Finding the pressure that gives ZnPbSeS (P4/mmm) its target volume per atom

For ZnPbSeS (P4/mmm), we are looking for the pressure that gives a volume per atom of 21.31 Å³ within 0.09 Å³. Each run is an r2SCAN calculation in VASP 6.6.1. We can carry out the calculations at 0, 2, 4 and 6 GPa, and at no other settings.

First up is the run at 0 GPa, which gives 23.10 Å³.

So far the result is too high. Since pressure lowers the volume per atom, we moved to 2 GPa next, and that gave 22.41 Å³.

A linear estimate from the last two runs points to about 5.2 GPa. The nearest available setting is 6 GPa, and it gives 21.32 Å³.

With that inside the tolerance, we can stop. The search used three runs altogether.

The table below lists every run described above, in the order in which it was done.

| pressure (GPa) | volume per atom (Å³) |
|---|---|
| 0 | 23.10 |
| 2 | 22.41 |
| 6 | 21.32 |